Let us ask at what share of Sr replaced by Ca the lattice parameter c of Sr2AsH (P4/mmm) equals 3.978 Å, allowing a tolerance of 0.010 Å. The answer comes from calculations with PBE, made in CP2K 2026.2. For this question the available settings are 0, 25, 50, 75 and 100 %, and the answer must be drawn from among them.

We begin at 25 % and obtain 4.084 Å. Too high, then. To learn which way the value moves, a second run is made at 50 %, yielding 4.025 Å.

The last two runs, joined by a straight line, point to roughly 70 %. At 75 %, the nearest available setting, the result is 3.973 Å. This lies within the tolerance of the target, so the search ends after three runs.